**Which of the crystals that contain nickel reaches a wanted density**

Using SevenNet-0 in SevenNet, I calculate the density of 9 crystals that contain nickel one at a time until one gives 8.5 g/cm³ within 0.2 g/cm³. Below, the candidates are listed with their known mean atomic mass.

```
candidate,structure,mean atomic mass (u)
Al4CoNiRu2,R-3m,53.46
Ni3Pt,Cu3Au type,92.79
Al4Ni3Pd,P4/mmm,48.80
Co3NiC2,Pm,43.25
Ni3Sn,P6_3/mmc,73.70
NiCuPdSn,Pmmm,86.84
Al4NiIr2Ru,Cmmm,81.52
Mn2FeNi9,P4/mmm,57.83
CoNiPt,P3m1,104.24
```

For crystals that contain nickel, a higher mean atomic mass has mostly gone with a higher density in earlier results, and this guided my choice. Starting with NiCuPdSn, I obtain a density of 9.9 g/cm³. To bring the value down, I pick Ni3Sn, with a lower mean atomic mass (73.70 u), and get 9.5 g/cm³. That is too high, so I take a crystal with a lower mean atomic mass next: Mn2FeNi9, with 57.83 u. It gives 8.6 g/cm³. So this crystal is the one I was looking for, found after three runs.